Screening crystals of the ReO3 type by elastic constant C11

Here we search among 11 crystals of the ReO3 type for one with an elastic constant C11 of 181.4 GPa, within 10.0 GPa. Each candidate is calculated in turn with PET-MAD-S 1.6 in UPET.

For each candidate, the mean nearest-neighbour distance is available from previous calculations and is listed below.

<table>
<tr><th>candidate</th><th>mean nearest-neighbour distance (Å)</th></tr>
<tr><td>TcO3</td><td>1.87</td></tr>
<tr><td>AlF3</td><td>1.80</td></tr>
<tr><td>MoO3</td><td>1.90</td></tr>
<tr><td>WSe3</td><td>2.44</td></tr>
<tr><td>InF3</td><td>2.07</td></tr>
<tr><td>WO3</td><td>1.90</td></tr>
<tr><td>ScF3</td><td>2.02</td></tr>
<tr><td>WS3</td><td>2.33</td></tr>
<tr><td>ReO3</td><td>1.87</td></tr>
<tr><td>OsO3</td><td>1.87</td></tr>
<tr><td>YF3</td><td>2.17</td></tr>
</table>

To choose the next candidate, we rely on a trend seen in earlier results for crystals of the ReO3 type: a larger mean nearest-neighbour distance mostly comes with a lower elastic constant C11.

The first candidate is OsO3, and its elastic constant C11 comes out as 561.1 GPa.

The value is too high. WSe3 has a larger mean nearest-neighbour distance, namely 2.44 Å, so it comes next, giving 176.4 GPa.

This crystal meets the target of 181.4 GPa within the tolerance, which ends the search after two runs.